### Search over number of layers for a set ionisation energy in MoS2 (P6_3/mmc)

This brief seeks the number of layers that brings the ionisation energy of MoS2 (P6_3/mmc) to 5.74 eV within 0.03 eV, using LDA in GPAW. Structures come from an earlier relaxation with rev-vdW-DF2. Calculations are restricted to 1, 2, 3 and 5 layers, with no values in between.

The first run, at 5 layers, gives 5.58 eV.

The search began at one end of the range, where the value came out too low. Moving to the only side left, 3 layers gives 5.62 eV.

The last step went the right way but not far enough, so the next run is at 2 layers. It gives 5.73 eV.

This is within the tolerance, so the search ends.